The goal is to find, among 10 crystals that contain chlorine, one with a band gap of 5.3 eV to within 0.2 eV. We compute the band gap candidate by candidate, using revPBE in SIESTA 5.4.2. Here is the volume per atom for every candidate, taken from earlier calculations:

| candidate | structure | volume per atom (Å³) |
|---|---|---|
| Cu3AgCl4 | P-43m | 22.67 |
| LaCuPCl | R3m | 33.55 |
| CuCl | zinc blende | 20.91 |
| CuAgCl2 | P-4m2 | 24.42 |
| CsCl | CsCl type | 37.81 |
| Na2YAuCl6 | Fm-3m | 30.54 |
| Ti4HCl | P2/m | 14.77 |
| CoNiPCl | P3m1 | 16.46 |
| CsClO4 | F-43m | 23.17 |
| Sr2Cl2O | Cmmm | 24.96 |

Here is what guides the choice: among crystals that contain chlorine, a larger volume per atom mostly goes with a larger band gap, going by earlier results. Our first calculation is for Ti4HCl, which comes to 0.0 eV. The result lies below the target. The next candidate therefore has a larger volume per atom, namely LaCuPCl at 33.55 Å³, and gives 2.0 eV. Below the target. Next is CsCl, whose volume per atom is larger at 37.81 Å³, giving 5.1 eV. Here we have it: this crystal is the one we wanted.